Search across 10 crystals of space group R3m. Target mean nearest-neighbour distance: 1.8998 Å ± 0.0300 Å. Each candidate is run with PBE in VASP 6.6.1. Mean atomic mass, already available, per candidate:

```
candidate,mean atomic mass (u)
SnPbTeS,121
Al8P7N,28
Ga2NiO4,37
Ga4InAs5,77
ZrSi7C8,24
ZrWBC,74
AlGa5InSb7,96
Tl3S3N,103
Ga2In3Sb2As3,95
ZnSiBi2,128
```

Among crystals of space group R3m, earlier results link a higher mean atomic mass to a larger mean nearest-neighbour distance in most cases. The search uses this to pick the next candidate.

Run 1, Ga2NiO4: 1.9577 Å.

Result too high. Next candidate Al8P7N, mean atomic mass 28 u, lower than before. Result 2.2892 Å.

Against expectation, Al8P7N lands further from the target. So mean atomic mass is not the only factor. Result too high. Next candidate ZrSi7C8, mean atomic mass 24 u, lower than before. Result 1.9163 Å.

This crystal is the one the search was looking for.